For ZnTe (zinc blende), we look for the share of Te replaced by O at which the volume per atom equals 15.720 Å³ within a tolerance of 0.900 Å³. The answer is found by running PET-OMat-S calculations in UPET at several settings. Because runs are possible only at 0, 25, 75 and 100 %, any setting outside this list lies beyond what the data set can address.

Starting at 100 %, the value obtained is 12.397 Å³. The search began at one end of the settings, where the result turned out too low. Only one direction was left open after that, and the following run, at 25 %, gave 24.300 Å³. According to a linear estimate based on the last two runs, the target is reached at about 79 %. The nearest available setting is 75 %, where the result is 15.776 Å³. That result lies close enough to the target of 15.720 Å³, and no further runs were needed.